Here the task is to tune the biaxial strain in the (100) plane until the density of NiPt (P4/mmm) is 16.882 g/cm³, within 0.030 g/cm³. The runs are done with EAM in LAMMPS 22 Jul 2025. The settings you can choose from are -1.2, 0, +1.2 and +2.4 %, and nothing in between can be run.

Starting at 0 %, we obtain 16.712 g/cm³. At this point the result is too low, and stretching a crystal usually lowers its density. The search therefore continues with -1.2 %, which yields 16.873 g/cm³. That meets the target of 16.882 g/cm³ within the tolerance, and the search ends.